## Looking for the right maximum zone-centre phonon frequency without LO shift among crystals of space group Cm

The task is to find, among 10 crystals of space group Cm, a crystal whose maximum zone-centre phonon frequency without LO shift is 106.97 cm⁻¹ within 20.00 cm⁻¹. We use PET-OMat-S in UPET 0.3.1 and calculate one candidate after the other. The following table shows the volume per atom for all candidates, known from earlier calculations.

| candidate | volume per atom (Å³) |
|---|---|
| Ga3In2SbAs4 | 27.3 |
| InAgSn | 24.0 |
| Cu4AgPt | 13.5 |
| Ta2WMo2 | 16.7 |
| CoIr2Ru | 13.5 |
| Co3Ni3Pd4 | 12.8 |
| TaCo3Cu2 | 12.3 |
| MnFe2CoB2 | 9.0 |
| ScAlIn2N4 | 14.2 |
| Nb3Si3C5 | 10.9 |

For crystals of space group Cm, a larger volume per atom mostly goes with a lower maximum zone-centre phonon frequency without LO shift, according to earlier results. This helps us decide which candidate to try. First we calculate Ta2WMo2 and obtain 222.80 cm⁻¹. The result is above the target. We therefore pick a crystal with a larger volume per atom, InAgSn (24.0 Å³), and get 97.41 cm⁻¹. We are within the tolerance now, so the search stops here with this crystal after two runs.